**Locating the pressure that yields a desired volume per atom for GePb3C2 (P3m1)**

We determine the pressure at which GePb3C2 (P3m1) attains a volume per atom of 21.474 Å³ to within 0.050 Å³, using PBEsol+SOC in the unnamed plane-wave code. Only the settings 0, 1, 2 and 3 GPa are admissible for the calculations.

We start at 0 GPa and obtain 21.891 Å³.

1 GPa is chosen next because the value is too high and pressure lowers the volume per atom. This run gives 21.505 Å³.

This meets the target: at 1 GPa, the result is 21.505 Å³, after two runs.